Which of 9 films with (110) faces that contain tin has a surface energy of 0.413 J/m², within 0.020 J/m²? We calculate the surface energy with PET-OMat-S in UPET, one candidate at a time. Previous calculations provide the mean nearest-neighbour distance of all candidates, and the following table summarizes them.

\begin{tabular}{lrrr}
\hline
candidate & crystal structure & film & mean nearest-neighbour distance (Å) \\
\hline
MgSnAs2(110) & I-42d & 8.7 Å & 2.6095 \\
Sn4PbSe5(110) & I4/mmm & 6.0 Å & 2.7468 \\
PdSn4(110) & Ccce & 8.4 Å & 2.7264 \\
PtSnSe4(110) & Imma & 5.4 Å & 2.5064 \\
Sn(110) & fcc & 6.8 Å & 3.1040 \\
SiSnC2(110) & I-42d & 5.0 Å & 1.8439 \\
IrSn4(110) & Ccce & 8.4 Å & 2.6852 \\
CuSn4(110) & Ccce & 11.3 Å & 2.7008 \\
PtSn4(110) & Ccce & 11.2 Å & 2.7467 \\
\hline
\end{tabular}

The choice of the next candidate follows a trend seen in earlier results for films with (110) faces that contain tin: a larger mean nearest-neighbour distance mostly comes with a lower surface energy.

We take MgSnAs2(110) first and obtain a surface energy of 0.529 J/m².

Since the result exceeds the target, the next candidate has a larger mean nearest-neighbour distance. We take CuSn4(110) (2.7008 Å) and find 0.407 J/m².

Here the result agrees with the target of 0.413 J/m², which identifies this crystal as the one sought.